The task is to find the biaxial strain in the (0001) plane at which LuYO3 (P3m1) has a band gap of 4.92 eV, to within 0.01 eV. The band gap is calculated with r2SCAN in VASP 6.6.1. We are restricted to runs at -3, -2, -1 and 0 %.

We start at 0 %. The result is 4.74 eV.

Next comes −1 %, which gives 4.81 eV. It is chosen because the first run, made at the extreme setting, gave a value that was too low, so only settings on the opposite side are left to try.

From a straight line through the two latest points, the target should be near −2.6 %. At −3 %, the nearest possible setting, we get 4.93 eV.

So −3 % is the setting we were looking for: it gives 4.93 eV, which meets the target, and it took three runs to get there.